Here the goal is a lattice parameter c of 3.613 Å for Ta2O5 (Pbam), to within 0.001 Å, by adjusting the share of Ta replaced by Nb. I did the calculations with BLYP in SIESTA 5.4.2. Runs are only possible at 0, 25, 50, 75 and 100 %, so I'll stick to those.

First I tried 50 %. That gives 3.618 Å. The value is above the target, and with a single point I can't tell the direction, so I tried 75 % next, which gives 3.615 Å.

A linear estimate from the last two runs gives roughly 92 %, so the next run was at 100 %, the closest I can do, with 3.613 Å. This is close enough to 3.613 Å, so no further runs were needed.